The task is to find the strain along [100] under uniaxial stress at which the minimum optical phonon frequency of BeO (P4_2/mnm) reaches 182.5 cm⁻¹, within 0.4 cm⁻¹. This is answered by calculations with LDA in VASP 6.6.1. Only the settings 0, +1.5, +3 and +4.5 % are available for the runs.

The search begins at 0 %, where the result is 181.3 cm⁻¹.

The first run, at the extreme setting, gave a value that was too low, which leaves only one direction open. The run at +1.5 % comes next and yields 183.2 cm⁻¹.

The target of 182.5 cm⁻¹ lies between the results for 0 % and +1.5 %, which are neighbouring settings, but neither result is within the tolerance. The closer of the two is +1.5 %, with 183.2 cm⁻¹. A straight line between the two results reaches the target at about +0.9 %.